Target effective electron mass among crystals that contain indium

We look among 11 crystals that contain indium for an effective electron mass of 0.231 mₑ within 0.010 mₑ, calculating one candidate after another with RPBE in GPAW 26.7.0. Before these calculations, the structures were relaxed using PBEsol. From earlier calculations, the candidates have the following band gaps.

| candidate | structure | band gap (eV) |
|---|---|---|
| GaInO3 | P6_3/mmc | 1.68 |
| AlInAs2 | R3m | 0.72 |
| Sc3GaIn2N6 | Pm | 1.56 |
| AlGa3In2N6 | Cm | 1.21 |
| Al2GaInO6 | R3 | 3.23 |
| Al3GaIn4P8 | P3m1 | 1.47 |
| AlGaIn2O6 | P-6m2 | 1.98 |
| NaInCl4 | R-3m | 1.87 |
| LiInAsCl | R3m | 1.13 |
| LiIn3As2Se2 | P-4m2 | 0.54 |
| AlInBN3 | P2_1 | 2.40 |

The choice is guided by earlier results for crystals that contain indium: a larger band gap mostly means a larger effective electron mass. The first run, for AlInAs2, gives 0.059 mₑ. Below the target, so a larger band gap is needed: GaInO3, at 1.68 eV, gives 0.202 mₑ. By a straight line through the last two results, the target lies at a band gap of about 1.87 eV, so NaInCl4 (1.87 eV) is next: 0.537 mₑ. No remaining candidate lies in the required band gap window of 1.68 eV to 1.87 eV, which follows from the results and the rule that guided the search. The search therefore stops here, after three runs. Closest was GaInO3, at 0.202 mₑ.